### A search among crystals that contain magnesium for a given maximum zone-centre phonon frequency without LO shift

Calculations with MACE-MPA-0 in MACE 0.3.16 are made one candidate at a time to find which of 15 crystals that contain magnesium has a maximum zone-centre phonon frequency without LO shift of 351.46 cm⁻¹, within 20.00 cm⁻¹.

Values of bulk modulus for all candidates are available from previous calculations:

```
candidate	bulk modulus (GPa)
Mg2Cd4Se3S3 (P-3m1)	63
MgSnTe2 (P4/mmm)	37
MgGa6Ir6 (P6/mmm)	172
MgZnHgS3 (P3m1)	56
Mg2ZnCdTe4 (R3m)	37
CaMgZnN2 (P2/c)	111
MgCd6O7 (C2/m)	123
YMg2PO6 (Cc)	104
Mg2AlCuS4 (I-42m)	63
CaMgNb2P4 (P4/mmm)	90
Mg8TeSe3S4 (P3m1)	49
LiMgP (Pnma)	57
CaMgAl4O8 (F-43m)	167
Mg3GaInO6 (R3m)	130
Mg3Zn2O5 (R-3m)	159
```

Among crystals that contain magnesium, those with a higher bulk modulus have mostly had a higher maximum zone-centre phonon frequency without LO shift in earlier results, and the search uses this as a guide.

Candidate 1 is CaMgAl4O8, and the result is 794.78 cm⁻¹. Too high. Moving to a lower bulk modulus, the next candidate is Mg2Cd4Se3S3 (63 GPa), with a result of 332.83 cm⁻¹. The result agrees with the target of 351.46 cm⁻¹ within the tolerance. The search ends with this crystal.